## Which of the crystals that contain gallium has the wanted maximum zone-centre phonon frequency without LO shift?

Using MACE with MACE-MPA-0, we calculate the maximum zone-centre phonon frequency without LO shift of 11 crystals that contain gallium one at a time until one comes within 20.00 cm⁻¹ of 633.50 cm⁻¹. We already know the mean atomic mass of each candidate, collected in the table below.

| candidate | structure | mean atomic mass (u) |
|---|---|---|
| Ga5InP6 | Cm | 54.11 |
| Al4GaSb2As3 | I-4m2 | 64.59 |
| CsGaRe2O6 | P4/mmm | 67.10 |
| MnGaFe | P6_3/mmc | 60.17 |
| AlGaSbAs | Pmm2 | 73.35 |
| ScAl3Ga2N6 | P3m1 | 29.12 |
| Sc4GaN5 | R-3m | 31.96 |
| GaAgO2 | I-42d | 52.40 |
| TiGa2Ag | P3m1 | 73.80 |
| AlGaIr2 | P4/mmm | 120.29 |
| Al3Ga2InSb6 | Pm | 88.81 |

Earlier results for crystals that contain gallium show that those with a higher mean atomic mass mostly have a lower maximum zone-centre phonon frequency without LO shift, which helps guide the choice here.

We begin with TiGa2Ag, whose maximum zone-centre phonon frequency without LO shift comes out as 218.04 cm⁻¹. Too low, so a lower mean atomic mass is called for. The next choice is ScAl3Ga2N6, at 29.12 u, and it yields 774.98 cm⁻¹. A linear estimate through the two most recent results gives a mean atomic mass of about 40.47 u. Of the candidates still available, Sc4GaN5 lies nearest at 31.96 u, and its result is 630.66 cm⁻¹. This is the crystal we were looking for, so the search stops here.